Finding the biaxial strain in the (0001) plane that gives AlWN2 (P3m1) a target volume per atom

The goal is the biaxial strain in the (0001) plane that brings the volume per atom of AlWN2 (P3m1) to 11.8 Å³, within 0.1 Å³. We calculate with PBE in VASP 6.6.1. A run is possible at -1.5, 0, +1.5 and +3 %, and at no setting in between or beyond.

The first run, at 0 %, gives 11.3 Å³. So far the result is too low. Because stretching a crystal usually gives it more volume, the next run uses +3 % and obtains 11.8 Å³. With this result inside the tolerance, the search is complete.